The search covers 14 crystals of space group Cm, looking for a density of 9.980 g/cm³ within 0.200 g/cm³. I calculated the density for one candidate at a time, with PBE in CP2K.

The mean atomic mass of every candidate was known beforehand. Here it is:

| candidate | mean atomic mass (u) |
|---|---|
| Zn2Cd3Te2Se2S | 91.3 |
| NaLuC4 | 41.0 |
| Si4Ge2SnC | 48.5 |
| AlGaInSb2As | 88.3 |
| Sc3AlInN5 | 34.7 |
| Si3GeSnC3 | 39.0 |
| Tl3AsSeS2 | 118.7 |
| TiMoSnTe6 | 114.2 |
| TaSi4Ge5 | 65.6 |
| Zr4HfTaNbN7 | 65.4 |
| GaInP2 | 61.6 |
| Si2Ge2SnC | 55.4 |
| TaNbSb2 | 129.3 |
| TaNbN2 | 75.5 |

A helpful pattern from earlier work on crystals of space group Cm is that those with a higher mean atomic mass mostly have a higher density. We can use that to decide which candidate to try.

The search begins with Tl3AsSeS2. Its density is 6.530 g/cm³. Since the value falls short, the next candidate is TaNbSb2, whose mean atomic mass of 129.3 u is higher. The result is 9.880 g/cm³. This is close enough to the target of 9.980 g/cm³, so the search ends here, after two runs.